# Finding a target effective electron mass in crystals of space group R3m

Which of 16 crystals of space group R3m has an effective electron mass of 0.127 mₑ, within 0.020 mₑ? We calculate the effective electron mass one candidate at a time with PBE in SIESTA. Geometries were taken from an earlier relaxation with PBEsol. Here is the minimum direct gap of each candidate, taken from earlier calculations.

```
candidate,minimum direct gap (eV)
AlGa4Sb5,0.30
Be3CdSe2S2,1.37
Sc2Zn2CdO6,1.53
Cd5Te4Se,0.59
Al2GaIn4P7,0.99
Ca3SbPO8,3.16
HfSi6C7,1.24
Ca3BiPO8,1.47
Zn3Ga2O6,1.18
Ga4InAs2P3,0.93
GaAlN2,2.81
Al2In3P5,1.41
Zn3PbS4,1.24
ZnBe3Se2S2,3.11
Ca3AsPO8,4.35
ZrHfSn2O6,2.72
```

For crystals of space group R3m, those with a larger minimum direct gap mostly have a larger effective electron mass. We use this to choose the next candidate.

We calculate Sc2Zn2CdO6 first and get 0.335 mₑ. Above target. AlGa4Sb5 has a smaller minimum direct gap, 0.30 eV, and gives 0.021 mₑ. Fitting a straight line to the last two results points to about 0.72 eV in minimum direct gap. Among those left, Cd5Te4Se is nearest with 0.59 eV. Its result is 0.067 mₑ. A straight line through the last two results puts the target at a minimum direct gap of about 0.97 eV. Of the remaining crystals, Al2GaIn4P7 comes nearest (0.99 eV). It gives 0.137 mₑ. The result meets the target of 0.127 mₑ, so this is our crystal.